Search over thickness of a film with (001) faces for a chosen band gap of PbF2 (P2_12_12_1)

Using PBEsol in GPAW, I search for the thickness of a film with (001) faces that gives PbF2 (P2_12_12_1) a band gap of 4.04 eV, with a tolerance of 0.04 eV. The workflow only runs at a fixed set of settings, so I can choose among 4, 8, 12.1 and 16.1 Å and no other values.

The first run, at 12.1 Å, gives 4.12 eV. This is too high. To learn which way to move, I run a second point at 4 Å, which gives 4.95 eV. The direction was wrong, so the next run is at 16.1 Å, on the other side. It yields 4.02 eV. The search is complete after three runs, as the result falls within the tolerance.